## A search among crystals that contain barium for a given volume per atom

The search looks among 11 crystals that contain barium for one with a volume per atom of 14.2 Å³ ± 1.0 Å³. Candidates are calculated one by one with MACE-MPA-0 in MACE. The following table gives the known mean atomic mass of every candidate.

```
candidate	mean atomic mass (u)
BaCa2PbSe (P4/mmm)	101
KBa2Na3Sn2O8 (P1)	47
BaAl2PbO6 (P4/mmm)	49
Ba2ScBiO6 (P4/mmm)	62
BaCaAl7Ga (P2)	44
Ba3Ta2PbO9 (P6_3/mmc)	75
Ba2ScNbO6 (P4/mmm)	51
Ba4CaO5 (I4/m)	67
BaZrAg2O4 (C2/m)	64
BaSrSb6 (P4/mmm)	119
Ba2ZnBi2 (Ibam)	152
```

Among crystals that contain barium, a higher mean atomic mass has mostly gone with a larger volume per atom in earlier results, and the search uses this as a guide. Candidate 1, BaAl2PbO6, yields 11.8 Å³. To bring the value up, BaZrAg2O4 is chosen for its higher mean atomic mass of 64 u. It yields 18.9 Å³. A straight line through the last two results puts the target at a mean atomic mass of about 54 u. Of the remaining crystals, Ba2ScNbO6 comes nearest (51 u) and gives 14.6 Å³. The search ends with Ba2ScNbO6, whose value of 14.6 Å³ is within tolerance.